# A search among crystals that contain beryllium for a wanted minimum direct gap

There are 8 crystals that contain beryllium to choose from. The aim is a minimum direct gap of 4.5 eV, within 0.1 eV. Candidates are calculated one after the other with LDA in Quantum ESPRESSO 7.5. A prior relaxation with r2SCAN provided the crystal structures.

Below, the candidates appear with their known mean atomic mass.

| candidate | structure | mean atomic mass (u) |
|---|---|---|
| BeO | wurtzite | 12.51 |
| BeTeO4 | I-4 | 33.43 |
| La2BeSb2Se | P-6m2 | 101.55 |
| Be3CdSeS3 | Amm2 | 39.32 |
| Zn2BeSe2S | Imm2 | 54.96 |
| BeSiN2 | I-42d | 16.28 |
| La2BeSb2Te | P-6m2 | 109.66 |
| Zn2BeS3 | P3m1 | 39.33 |

Earlier results suggest a rule that holds for crystals that contain beryllium. Where the mean atomic mass is higher, the minimum direct gap is mostly smaller. We follow this rule in choosing candidates. A first calculation, for Be3CdSeS3, gives a minimum direct gap of 1.7 eV. The value is too low. A lower mean atomic mass is called for, so BeO comes next (12.51 u). The result is 7.7 eV. The last two results define a straight line. It reaches the target at a mean atomic mass of about 26.81 u. Among those left, BeTeO4 is closest, at 33.43 u, and gives 3.1 eV. A straight line through the last two results puts the target at a mean atomic mass of about 27.06 u. Of the remaining candidates, BeSiN2 (I-42d) comes nearest, at 16.28 u. It gives 3.5 eV. The search ends here without a match. The results so far, together with the rule that guided the search, place the wanted crystal at a mean atomic mass between 12.51 u and 16.28 u. None of the untried candidates lies in that range. The closest result was that of BeSiN2 (I-42d), at 3.5 eV.